Selecting a crystal with a target electron affinity from films that contain potassium

We searched 10 films that contain potassium for a crystal whose electron affinity equals 2.99 eV to within 0.10 eV, calculating one candidate at a time with r2SCAN in the unnamed code. Earlier calculations had given the band gap of every candidate. These values are collected in the following table.

```
candidate       crystal structure                    film  band gap (eV)
KLaTi2O6(100)               I-42m                  10.9 Å            2.8
RbKY2F8(11-20)                  –  8 Å, Rb at the surface            7.2
K2PtC2(11-20)               P-3m1                  10.2 Å            0.8
K4HfCS6(010)                 Imm2                  17.0 Å            1.9
K2TiF6(10-10)               P-3m1                   9.9 Å            5.5
KSbO3(10-11)                  R-3                   4.5 Å            3.2
KAg2AsO4(100)               I-42m                   8.8 Å            1.1
K2SiF6(110)                 Fm-3m                   5.7 Å            7.9
KHgAs(11-20)             P6_3/mmc                   6.8 Å            0.4
KAlHF3(100)                     –   7 Å, H at the surface            6.4
```

Earlier results for films that contain potassium had shown a tendency for those with a larger band gap to have a smaller electron affinity, and the search made use of this. The first candidate was KAg2AsO4(100), for which the electron affinity came out as 4.40 eV. Since the value exceeded the target, the next candidate had a larger band gap. This was KSbO3(10-11) (3.2 eV), which gave 2.75 eV. A linear estimate from the two most recent results put the target near a band gap of 2.9 eV. The closest remaining candidate was KLaTi2O6(100), with 2.8 eV, which yielded 3.61 eV. The search ended without a match. From the results obtained and the rule that guided the search, the band gap of the wanted crystal was expected to lie between 2.8 eV and 3.2 eV, but none of the untried candidates fell in that range. The closest result was that of KSbO3(10-11), at 2.75 eV.